This search determines the biaxial strain in the (010) plane that brings the volume per atom of SnTeS (P2_1/m) to 27.58 Å³, within 0.05 Å³. Calculations use PBE+D3(BJ) and are performed in the unnamed code. Runs are available only at the following settings: 0, +1, +2 and +3 %.

Run 1, at 0 %: 26.52 Å³. As stretching a crystal usually gives it more volume, a value that is too low indicates on which side to continue. The next run uses +2 % and yields 27.18 Å³.

The last two results, joined by a straight line, put the target near +3.2 %. The run is made at +3 %, the closest available setting, and gives 27.59 Å³. This value lies within the tolerance around the target of 27.58 Å³, so the search stops here.

Runs, in chronological order:

| strain (%) | volume per atom (Å³) |
|---|---|
| 0 | 26.52 |
| 2 | 27.18 |
| 3 | 27.59 |